The aim here is a lattice parameter a of 5.5658 Å for NiPdIr2Si4 (Pm), accurate to 0.0070 Å, and the setting to vary is the share of Si replaced by Ge. All runs use MACE-MPA-0 in MACE 0.3.16. The calculations are limited to a fixed set of settings, namely 0, 25, 50, 75 and 100 %, and no values in between are available.

We begin at 100 % and obtain 5.6320 Å.

With the first run at one end of the range and its value too high, there is only one direction left to search. 50 % comes next and yields 5.5692 Å.

With this the target of 5.5658 Å is reached within the tolerance, and the search ends after two runs.